# ScFeBi2O6 (R3): in-plane stress against biaxial strain in the (0001) plane

Which biaxial strain in the (0001) plane brings the in-plane stress of ScFeBi2O6 (R3) to 2.10 GPa? We accept results within 0.30 GPa. Each run is done with UPET at the PET-OMat-S level. The list of possible settings is fixed: -1, -0.5, +0.5 and +1 %. Runs at other settings are not possible.

Starting point: -0.5 %. This gives -1.36 GPa. So far the result is too low. From physics, more stretching needs more tensile stress. The next setting is chosen on the side this points to. +0.5 % gives 1.39 GPa. The last change helped but did not reach the target. We go further, to +1 %, and get 2.68 GPa. The search ends without a match. The target, 2.10 GPa, falls between the results for the neighbouring settings +0.5 % and +1 %. Both miss it by more than the tolerance. +1 % comes closest, at 2.68 GPa. Interpolating linearly gives about +0.78 %.

All runs from this page are collected here. They appear in the order they were made.

```
strain (%)	in-plane stress (GPa)
-0.5	-1.36
0.5	1.39
1	2.68
```